The question is at what biaxial strain in the plane normal to [111] the pressure of AlRu (CsCl type) reaches 6.4 GPa, to within 0.3 GPa. It is answered by calculations with r2SCAN in the unnamed code. Worth bearing in mind that runs are limited to -2.5, -2.08, -1.67, -1.25, -0.83 and −0.42 %.

A first calculation at −1.67 % comes out at 5.2 GPa. Current result too low. Physically, stretching a crystal lowers the pressure in it. That points towards −2.5 %, which returns 8.0 GPa. A straight line through the last two runs reaches the target at about −2.03 %. The nearest setting available is −2.08 %, which gives 6.6 GPa. This meets the target of 6.4 GPa to within the tolerance, and the search ends.